Going through crystals that contain copper to hit a chosen mean nearest-neighbour distance

We're looking among 10 crystals that contain copper for one with a mean nearest-neighbour distance of 1.966 Å, to within 0.030 Å. We work through them one by one, using PBEsol in VASP 6.6.1. The table below gives the mean atomic mass for all candidates, known in advance.

```
candidate    structure  mean atomic mass (u)
Cu2HgPbSeS3         Cc                  88.8
CuAsN2           I-42d                  41.6
CuBiS2            Pnma                  84.2
Ni2CuSn            R3m                  74.9
In4CuPd           I422                 104.9
BaSrCu4O4        I-4m2                  54.3
Cu2AgIr          I-4m2                 106.8
NiCu                C2                  61.1
CuAgC4N6          Amm2                  25.3
InCu3Au3Sn5       P3m1                 124.2
```

For crystals that contain copper, a higher mean atomic mass has mostly gone with a larger mean nearest-neighbour distance in earlier results, so that's a useful guide here. Our first calculation is for CuBiS2, and it gives 2.352 Å. The value being too high, the search turns to BaSrCu4O4, which has a lower mean atomic mass (54.3 u). Its calculated value is 1.968 Å. This one meets the target of 1.966 Å within the tolerance, which makes it the crystal we were after.